**CoPd3Si4 (Pm): biaxial strain in the (001) plane required for a target in-plane stress**

For CoPd3Si4 (Pm), the aim is an in-plane stress of 4.58 GPa, within 0.50 GPa, by adjusting the biaxial strain in the (001) plane. Each run is calculated with PET-MAD-S 1.6 in UPET 0.3.1. No settings other than -2.4, -1.2, +1.2 and +2.4 % were accessible to the calculations.

A first calculation at +2.4 % gives 5.50 GPa.

Since more stretching needs more tensile stress and the present value is too high, +1.2 % is the natural next setting. It yields 2.87 GPa.

The search ends without a match. The settings +1.2 % and +2.4 % are neighbours whose results bracket the target of 4.58 GPa, though both miss the tolerance. The closest result is that of +2.4 %, at 5.50 GPa, and a linear estimate puts the target at about +2.0 %.